We search for the biaxial strain in the (0001) plane that brings the mean nearest-neighbour distance of RbBe2BO3F2 (R32) to 1.605 Å ± 0.001 Å, using PBEsol in VASP 6.6.1. Runs are restricted to -3.6, -2.4, -1.2 and 0 %, with no intermediate settings possible.

The search begins at -2.4 %, with a result of 1.602 Å.

Because stretching a crystal usually moves its atoms apart, a value that is too low points to -1.2 % as the next setting. That run gives 1.606 Å.

This meets the target within the tolerance, which ends the search.